Choice of biaxial strain in the (001) plane for a target maximum zone-centre phonon frequency without LO shift of Ca4Sb2O (I4/mmm)

The maximum zone-centre phonon frequency without LO shift of Ca4Sb2O (I4/mmm) should reach 420.5 cm⁻¹, within 4.0 cm⁻¹. The biaxial strain in the (001) plane needed for this is found by PBE+D4 calculations in CP2K 2026.2. Only the settings -3, -2, -1 and 0 % are accessible to the calculations.

At 0 %, the first run yields 337.9 cm⁻¹. With the value of the first run too low at the extreme setting, the search can proceed in one direction only. It continues with -1 %, giving 358.6 cm⁻¹. The last step went the right way but not far enough, so -2 % is next. It gives 383.6 cm⁻¹. Fitting a straight line to the last two runs puts the target near -3.5 %. At -3 %, the nearest available setting, the result is 419.8 cm⁻¹. The result is within tolerance, which ends the search after four runs.